# Searching among crystals of two elements for a wanted bulk modulus

Out of 15 crystals of two elements, we look for a crystal whose bulk modulus comes to 315 GPa, allowing 10 GPa. Its bulk modulus is computed candidate by candidate with LDA in the unnamed plane-wave code.

The volume per atom of every candidate is already known from earlier calculations, as the following table shows.

| candidate | structure | volume per atom (Å³) |
|---|---|---|
| TiSi | Cmmm | 13.8 |
| NiSi | P2_13 | 10.9 |
| CoSn2 | I4/mcm | 17.3 |
| GaSb | Immm | 22.1 |
| PbS | Cmcm | 24.2 |
| TaC | rock salt | 10.7 |
| Ta2Se | P4/nmm | 18.0 |
| ScAs | rock salt | 19.2 |
| TiAl3 | I4/mmm | 15.2 |
| NbP | I4_1md | 15.3 |
| TaN | P6/mmm | 11.1 |
| YRh | CsCl type | 18.8 |
| Li2S | antifluorite | 14.4 |
| GaP | R-3m | 19.6 |
| Al2Cu | P4/mmm | 15.4 |

The choice of candidates is guided by what earlier results show for crystals of two elements, namely that those with a larger volume per atom mostly have a lower bulk modulus. Our first calculation is for NbP, and it returns a bulk modulus of 209 GPa. The result falls short of the target. We therefore choose TaC, with its smaller volume per atom of 10.7 Å³, and the calculation gives 359 GPa. If the last two results are joined by a straight line, the target falls at a volume per atom of about 12.0 Å³. The nearest candidate still available is TaN, at 11.1 Å³, with a result of 314 GPa. With that, the search is over, since this crystal matches the target within the tolerance after three runs.